Search over 16 crystals that contain tellurium for a band gap of 0.567 eV, within 0.080 eV. Method: r2SCAN. Program: GPAW. One candidate per run. Geometries were not relaxed here. They were taken from a relaxation with PBEsol. The mean atomic mass is known for all candidates and is given here.

| candidate | structure | mean atomic mass (u) |
|---|---|---|
| Ag2TeSe | R-3m | 106 |
| Cd2TeSe | R3m | 108 |
| Hg4TeSe2S | P3m1 | 140 |
| HgPbTeSe | P3m1 | 154 |
| Al4TeSeS2 | Pm | 47 |
| Cu2TeSe | P-6m2 | 83 |
| CdSnPbTe3 | Cm | 137 |
| LiYTe2 | R-3m | 88 |
| LiGa2CuTe4 | I-4 | 90 |
| ZnCdTe2 | R3m | 108 |
| HgPbTeS | R3m | 142 |
| Mg2ZnCdTe4 | P-42m | 92 |
| Zn2HgTe2Se | P3m1 | 111 |
| Cd8Te3Se5 | P3m1 | 105 |
| MgHg2Te3 | P3m1 | 135 |
| AlCuTe2 | I-42d | 86 |

For crystals that contain tellurium, earlier results indicate that the band gap is mostly smaller where the mean atomic mass is higher. The search uses this to decide which candidate to try. Run 1 is LiGa2CuTe4. Its band gap comes out as 1.232 eV. Too high. Next is a crystal with a higher mean atomic mass, Zn2HgTe2Se at 111 u. Result: 0.256 eV. A straight line through the last two points meets the target near a mean atomic mass of 104 u. Among those left, Cd8Te3Se5 is nearest with 105 u. Its result is 0.589 eV. That matches 0.567 eV. Search done after three runs.